## Crystals of space group Cm screened by maximum zone-centre phonon frequency without LO shift

Task: among 10 crystals of space group Cm, find one with a maximum zone-centre phonon frequency without LO shift of 499 cm⁻¹, within 10 cm⁻¹. The maximum zone-centre phonon frequency without LO shift is calculated one candidate at a time with PET-OMAD-S in UPET.

Below, the volume per atom of each candidate, taken from earlier calculations.

```
candidate    volume per atom (Å³)
Ta2W3Si5Ge5                 14.53
Mg4TeSe2S                   26.76
Si2Ge2C                     16.54
Ga4B3P7                     15.94
Ge9Pb                       24.38
YScGa2N4                    11.39
Al3Ga2As2P3                 21.29
Li2HgSnSe3S                 24.76
Cu2HgSnSeS3                 21.59
Si11Sn                      21.03
```

For crystals of space group Cm, a larger volume per atom has mostly come with a lower maximum zone-centre phonon frequency without LO shift in earlier results, and the choice uses this.

The first candidate is Ga4B3P7. Its maximum zone-centre phonon frequency without LO shift comes out as 695 cm⁻¹. Too high. A crystal with a larger volume per atom comes next: Cu2HgSnSeS3, at 21.59 Å³. It gives 321 cm⁻¹. Below target, so Si2Ge2C is chosen for its smaller volume per atom of 16.54 Å³. It yields 657 cm⁻¹. The last result is above the target, so the search moves to a larger volume per atom. Al3Ga2As2P3, with 21.29 Å³, gives 426 cm⁻¹. Joining the last two results by a straight line points to a volume per atom of roughly 19.79 Å³. Si11Sn lies nearest with 21.03 Å³ and yields 495 cm⁻¹. With this result, the crystal sought is identified.